Using LDA in Quantum ESPRESSO, we look for the pressure at which La2Ti3Ag2O10 (I4/mmm) reaches a density of 6.98 g/cm³, allowing a deviation of 0.02 g/cm³. We cannot choose the setting freely, because runs are possible only at 0, 2.5, 5, 7.5 and 10 GPa.

The search begins at 0 GPa, where the value is 6.60 g/cm³. Our current result is too low. We know from physics that pressure raises the density. This points to 2.5 GPa as the next setting, and the calculation gives 6.71 g/cm³. The linear estimate from the last two runs is about 8.6 GPa. The nearest available setting is 7.5 GPa, and there the value is 6.90 g/cm³. From a straight line through the two latest points, the target should lie near 9.6 GPa. The closest setting available, 10 GPa, yields 6.98 g/cm³. This agrees with the target within the tolerance, which concludes the search.